Sequential PET-OMat-S calculations in UPET 0.3.1 are used to identify, among 9 crystals of space group P-4m2, a crystal with a longitudinal speed of sound of 5.7 km/s within 0.1 km/s. For guidance, the already known mean atomic mass of the candidates is tabulated below.

```
candidate	mean atomic mass (u)
SiGeSn2	85
Cd2TeSe	108
MnCo4Ni3	58
Si7Sn	39
GeSn2C	81
Ga2SbP	73
GaAlAs2	62
Sc2Au2GeSn	113
Ge2SnPb	118
```

Earlier results for crystals of space group P-4m2 show that a higher mean atomic mass mostly accompanies a lower longitudinal speed of sound. This trend guides the choice of candidates.

Starting with GaAlAs2, the longitudinal speed of sound is 5.2 km/s. The last value lies below the target. Moving to a lower mean atomic mass, MnCo4Ni3 (58 u) is calculated, and 5.7 km/s is obtained. With this result, the crystal matching the target of 5.7 km/s is found.